I wanted to find out which of 14 crystals that contain boron had an effective electron mass of 1.21 mₑ, within 0.05 mₑ. The candidates were calculated one at a time with PBEsol in VASP.

From earlier calculations, the band gap of every candidate was already known. These values are listed below.

```
candidate   structure  band gap (eV)
Sc3AlGaBN6         Cm          1.865
VZn2BO6            R3          2.273
AlBN2          Pmc2_1          3.934
MgZrB2O6          R-3          4.288
Sc2AlB3N6        P31m          2.266
B3PN2           I-4m2          1.111
AlGaBP3          Imm2          0.628
B4Sb2AsP          R3m          0.416
B2Se3          P3_121          1.498
SrGaBO4          Pnma          3.674
Ga3In2B3N8         Pm          0.366
LuScB2S6          R-3          1.563
CuBSe2          I-42d          1.356
Sc2In3B3N8         Pm          0.913
```

For crystals that contain boron, earlier results had shown that a larger band gap mostly went with a larger effective electron mass. The next candidate was chosen with this in mind.

First, LuScB2S6 was calculated, giving an effective electron mass of 0.92 mₑ. Because the result was too low, the search turned to a larger band gap. VZn2BO6, with a band gap of 2.273 eV, gave 1.57 mₑ. From a straight line through the last two results, the target corresponded to a band gap of about 1.880 eV. Among the candidates left, Sc3AlGaBN6 was nearest at 1.865 eV. Its result was 0.67 mₑ. A linear estimate based on the last two results gave a band gap of about 2.110 eV. The closest remaining candidate, Sc2AlB3N6 at 2.266 eV, gave 1.22 mₑ. This crystal was therefore the one sought, found after four runs.